### How to set the pressure so that CoPt (WC type) reaches a chosen volume per atom

At what pressure does CoPt (WC type) reach a volume per atom of 12.972 Å³, to within 0.020 Å³? Calculations with PBEsol in VASP 6.6.1 can settle this. Only the following settings are available for the runs: 0, 2, 4, 6 and 8 GPa.

The first run, at 0 GPa, gives 13.072 Å³. The value so far is too high. Since pressure lowers the volume per atom, the next setting to try is 4 GPa, and that gives 12.875 Å³. Drawing a straight line through the last two points puts the target near 2.0 GPa. The closest setting I can use is 2 GPa, and it gives 12.970 Å³. That is within the tolerance, so the search stops here.

Below is a summary of every calculation mentioned above, listed in the order it was done.

```
pressure (GPa),volume per atom (Å³)
0,13.072
4,12.875
2,12.970
```